The search covers 12 crystals with the Heusler structure that contain indium. Target: a density of states near the Fermi level of 0.649 states/eV per atom, within 0.080 states/eV per atom. Each run is one PBE calculation in VASP 6.6.1 for one candidate. The table lists the volume per atom for each candidate. These values come from earlier calculations.

```
candidate,volume per atom (Å³)
Sr2NdIn,37.92
ScInNi2,15.52
Li2MgIn,18.90
Sr2LaIn,38.25
LiIn2Ru,17.34
LuYIn2,26.01
MnInCu2,14.95
ScInPd2,17.88
Ca2NdIn,32.58
Ba2NdIn,41.41
LaInAg2,23.82
ScInCu2,16.61
```

We use a trend from earlier results. In crystals with the Heusler structure that contain indium, the density of states near the Fermi level is mostly higher when the volume per atom is larger.

For ScInPd2, the first candidate, the density of states near the Fermi level is 0.513 states/eV per atom.

Too low. We move to a larger volume per atom and pick LaInAg2, whose volume per atom is 23.82 Å³. This gives 0.407 states/eV per atom.

LaInAg2 breaks the rule of thumb. Its result moved away from the target. Clearly volume per atom is not the only factor. We go on. Since the result is too low, we choose a crystal with a larger volume per atom. This is LuYIn2, at 26.01 Å³. Its result is 0.609 states/eV per atom.

This crystal meets the target of 0.649 states/eV per atom. The search ends after three runs.